Using VASP at the PBEsol level, we searched for the share of Sn replaced by Zr giving GeSn3O8 (P2/m) a mean nearest-neighbour distance of 1.996 Å, within 0.001 Å. Only 0, 33.3, 66.7 and 100 % can be used as settings for the runs.

Starting at 100 %, we obtain 2.005 Å. Starting from an extreme setting gave a value above the target. That leaves only the settings on one side, and 33.3 % comes next, at 1.996 Å. That meets the tolerance, and the search finishes after two runs.